Determination of the share of Ga replaced by In that yields a prescribed maximum zone-centre vibration frequency in GaSb (zinc blende)

The aim is a maximum zone-centre vibration frequency of 176.07 cm⁻¹ for GaSb (zinc blende), with a tolerance of 2.00 cm⁻¹. The required share of Ga replaced by In is located by a series of PET-OMAD-S calculations in UPET. The settings considered here are restricted to 0, 25, 50, 75 and 100 %.

The search is begun at 50 %, where 198.84 cm⁻¹ is found. As the value lies above the target and one run alone does not indicate the trend, 0 % is tried next, giving 214.15 cm⁻¹. The change moved the value away from the target. A run on the opposite side, at 75 %, yields 190.85 cm⁻¹. The previous step fell short in the right direction. The next run is therefore made at 100 %, giving 175.25 cm⁻¹. With this value, the target of 176.07 cm⁻¹ is met within the tolerance, so the search was ended after four runs. By interpolation between the runs, the target of exactly 176.07 cm⁻¹ is placed at about 98.7 %.